## Finding the strain along [111] under uniaxial stress at which Li2Te (antifluorite) reaches the wanted mean nearest-neighbour distance

The task is to find the strain along [111] under uniaxial stress giving Li2Te (antifluorite) a mean nearest-neighbour distance of 2.811 Å, to within 0.001 Å. Runs are done with PET-OMat-S in UPET. The available settings are limited to -0.5, 0, +0.5 and +1 %.

Starting at 0 % gives 2.819 Å. The value so far is too high. Since stretching a crystal usually moves its atoms apart, the next run used -0.5 %, which gave 2.811 Å. That lies within tolerance of the target of 2.811 Å. The search ends after two runs.